The aim is to locate the strain along [110] under uniaxial stress for which the volume per atom of Si (diamond) comes to 20.268 Å³ within 0.030 Å³, using PBEsol in GPAW 26.7.0. Only -2.4, -1.2, 0, +1.2 and +2.4 % are available as settings for the runs.

Starting at 0 %, the calculation yields 20.128 Å³. Because stretching a crystal usually gives it more volume, a result that is too low points toward +1.2 %. Running that setting gives 20.261 Å³. That falls within the tolerance, so no further runs are needed.